Goal: find one of 13 crystals of space group F-43m with a density of 8.75 g/cm³, within 0.20 g/cm³. Candidates are calculated one by one with r2SCAN in GPAW. Known mean atomic mass of each candidate:

| candidate | mean atomic mass (u) |
|---|---|
| Li2CdPb | 83.4 |
| RbKNiF6 | 33.0 |
| SiCO4 | 17.3 |
| LaYMgOs | 110.6 |
| CsClO4 | 38.7 |
| SrCaZrSnO6 | 43.4 |
| LiMgCdPd | 62.5 |
| BaCaMgTeO6 | 42.5 |
| Li2CuSn | 49.0 |
| LiMgAuPd | 83.7 |
| Ag2AuSn | 132.9 |
| BaSrZrPbO6 | 61.9 |
| LiInAuSn | 109.4 |

Among crystals of space group F-43m, a higher mean atomic mass mostly goes with a higher density. Earlier results show this, and the search uses it. First we calculate Li2CuSn. The density is 5.27 g/cm³. Below the target, so we move to a higher mean atomic mass. LiMgAuPd has 83.7 u and gives 8.67 g/cm³. This crystal is the match. The search took two runs.